This report covers a search for the strain along [010] under uniaxial stress that gives Ni6Si5Ge (Pmm2) a uniaxial stress of -0.044 GPa within 0.001 GPa, based on PET-OMat-S calculations in UPET. No settings other than -1, -0.5, +0.5 and +1 % can be run.

At +0.5 %, the first calculation yields -0.008 GPa. Status: the value is too high. It is known that more stretching needs more tensile stress. Setting -0.5 % lies on the side this indicates, and its result is -0.041 GPa. The last step went the right way but not far enough. The next run, at -1 %, gives -0.044 GPa. -1 % gives -0.044 GPa, which is within tolerance. The search is complete after three runs.